**Target density of KSrCO3F (P-6m2): scan over biaxial strain in the (0001) plane**

We searched for the biaxial strain in the (0001) plane that brought the density of KSrCO3F (P-6m2) to 3.185 g/cm³, within 0.010 g/cm³, using PBEsol calculations in SIESTA. Only the settings -2, -1, 0, +1 and +2 % were accessible to the calculations.

Starting at 0 %, the calculation returned 3.080 g/cm³. The result was too low, and it is known that stretching a crystal usually lowers its density. The search therefore moved to -1 %, which gave 3.131 g/cm³. The last two runs, joined by a straight line, pointed to about -2.1 %. The next run was therefore made at -2 %, the nearest available setting, and gave 3.183 g/cm³. This met the requirement, and no further runs were made.